**Strain along [0001] under uniaxial stress needed for a target band gap of Al3GaAsP3 (R3m)**

Which strain along [0001] under uniaxial stress brings the band gap of Al3GaAsP3 (R3m) to 1.15 eV, within 0.01 eV? Calculations with PBEsol, done in CP2K 2026.2, settle this. These calculations start from structures relaxed with another method, LDA. Only the settings -1.2, 0, +1.2 and +2.4 % can be computed.

First run at 0 %. Result: 1.21 eV.

The result lies above the target. A second run at −1.2 % is needed to find the direction. It gives 1.24 eV.

From the last two runs, a straight line puts the target at about +2.4 %. At +2.4 %, the closest setting, the run gives 1.09 eV.

The last two runs define a straight line. It meets the target near +1.0 %. The closest setting is +1.2 %, which gives 1.15 eV.

This lies within the tolerance. The search is complete after four runs.